To find the strain along [100] under uniaxial stress at which Sn4Se3S5 (Cm) has a mean nearest-neighbour distance of 2.6100 Å (within 0.0001 Å), I ran a series of PBEsol calculations in VASP. Runs are possible at -1.6, -0.8, 0, +0.8 and +1.6 % and at no other settings.

At 0 %, the calculation gives 2.6082 Å. Because stretching a crystal usually moves its atoms apart, and the current value is too low, the appropriate next step is +0.8 %. The run there gives 2.6100 Å. With the result inside the tolerance, the search stops at this point.